**Search over biaxial strain in the (0001) plane for a target mean nearest-neighbour distance of Ba2LaIrO6 (R-3)**

The target was a mean nearest-neighbour distance of 2.206 Å, within 0.002 Å, for Ba2LaIrO6 (R-3), to be reached by choosing the biaxial strain in the (0001) plane. The calculations were done with PBE in SIESTA. Runs were possible only at -2.4, -1.2, 0, +1.2 and +2.4 %.

The first run, at 0 %, gave 2.195 Å.

The last value was too low. The next setting, +2.4 %, was taken from the side indicated by the fact that stretching a crystal usually moves its atoms apart, and the run gave 2.219 Å.

A linear estimate from the last two runs put the target at about +1.1 %, so the next run was at +1.2 %, the closest setting available. It gave 2.206 Å.

This met the target within the tolerance. In all, three runs were made.